### Matching a wanted density of states near the Fermi level within films that contain titanium

Which of 13 films that contain titanium has a density of states near the Fermi level of 0.311 states/eV per atom, within 0.050 states/eV per atom? We calculate the density of states near the Fermi level one candidate at a time with PBEsol in VASP 6.6.1.

The table below gives the mean nearest-neighbour distance of each candidate, taken from earlier calculations.

```json
[
  {"candidate": "TiTaAl2(110)", "crystal structure": "Pmmm", "film": "6.9 Å", "mean nearest-neighbour distance (Å)": 2.74},
  {"candidate": "TiAl2CoNi2(010)", "crystal structure": "Amm2", "film": "8.3 Å", "mean nearest-neighbour distance (Å)": 2.42},
  {"candidate": "TiMo(010)", "crystal structure": "Cmmm", "film": "6.9 Å", "mean nearest-neighbour distance (Å)": 2.64},
  {"candidate": "ZrTi2(10-10)", "crystal structure": "P6/mmm", "film": "8.1 Å", "mean nearest-neighbour distance (Å)": 2.71},
  {"candidate": "Ti2CuAu(110)", "crystal structure": "P4mm", "film": "4.5 Å", "mean nearest-neighbour distance (Å)": 2.54},
  {"candidate": "TiW2(100)", "crystal structure": "Fmmm", "film": "6.3 Å", "mean nearest-neighbour distance (Å)": 2.60},
  {"candidate": "TiAl4Ni(010)", "crystal structure": "Amm2", "film": "5.9 Å", "mean nearest-neighbour distance (Å)": 2.55},
  {"candidate": "Ti3CN2(001)", "crystal structure": "I4/mmm", "film": "19.1 Å", "mean nearest-neighbour distance (Å)": 2.09},
  {"candidate": "TiAl3Cu(11-20)", "crystal structure": "P3m1", "film": "8.3 Å", "mean nearest-neighbour distance (Å)": 2.56},
  {"candidate": "TiNiSi(100)", "crystal structure": "Pnma", "film": "9.1 Å", "mean nearest-neighbour distance (Å)": 2.36},
  {"candidate": "Ti2AlC(11-20)", "crystal structure": "P6_3/mmc", "film": "4.6 Å", "mean nearest-neighbour distance (Å)": 2.20},
  {"candidate": "TiNbCN(110)", "crystal structure": "P4/mmm", "film": "6.5 Å", "mean nearest-neighbour distance (Å)": 2.10},
  {"candidate": "Ti2Ni(111)", "crystal structure": "antifluorite", "film": "6.7 Å", "mean nearest-neighbour distance (Å)": 2.47}
]
```

Since earlier results for films that contain titanium show a larger mean nearest-neighbour distance mostly accompanying a higher density of states near the Fermi level, the search among them relied on this tendency. Starting with ZrTi2(10-10), the calculated density of states near the Fermi level is 1.728 states/eV per atom. The result is above the target, so TiNbCN(110), with a smaller mean nearest-neighbour distance of 2.10 Å, is calculated next and gives 0.397 states/eV per atom. Since the result lies above the target, we turn to a crystal with a smaller mean nearest-neighbour distance, namely Ti3CN2(001) (2.09 Å), which yields 0.345 states/eV per atom. Its value matches the target of 0.311 states/eV per atom within the tolerance, so this crystal is the one the search was looking for.